Problem: find the biaxial strain in the (111) plane for which the band gap of CdTe (zinc blende) equals 1.674 eV within a tolerance of 0.007 eV. Calculations use B3LYP in PySCF 2.15.1. The geometries used here come from an earlier relaxation with PBE. Consider only -1, 0, +1 and +2 %, since runs at any other setting are not possible here.

Start with +1 %. The result is 1.558 eV. The value is below the target, and a single point gives no direction. We therefore try -1 %, which gives 1.677 eV. The tolerance is satisfied, and the search is complete.